The search varies the pressure until the lattice parameter a of ZrTiPd2Sn2 (P-4m2) matches 4.423 Å within 0.004 Å, using PBE in VASP 6.6.1. Runs are possible at 0, 2, 4 and 6 GPa only.

The first run, at 0 GPa, gives 4.459 Å. The value so far is too high. Since pressure usually shortens the lattice parameters, the search moves to 4 GPa, which gives 4.413 Å. The runs at 0 GPa and 4 GPa enclose the target. A run at 2 GPa, between them, gives 4.435 Å. The settings 2 GPa and 4 GPa are neighbours, and the target of 4.423 Å lies between their results, but neither result falls within the tolerance. The closest is 4 GPa, with 4.413 Å. A straight line between the two results reaches the target at about 3.1 GPa.